## Finding the strain along [010] under uniaxial stress that gives TiNbSi4 (F222) the wanted volume per atom

At which strain along [010] under uniaxial stress does the volume per atom of TiNbSi4 (F222) reach 14.09 Å³, within 0.02 Å³? We answer this with PBEsol calculations in VASP 6.6.1. We can run the calculations only at -3.6, -2.4, -1.2 and 0 %.

We start at -3.6 % and get 13.68 Å³.

The current value is too low. Physics tells us that stretching a crystal usually gives it more volume. On that basis we pick -2.4 % next and get 13.82 Å³.

A straight line through the last two points meets the target at roughly -0.1 %. At 0 %, the nearest setting, we get 14.09 Å³.

This lies within the tolerance, so the search stops here after three runs.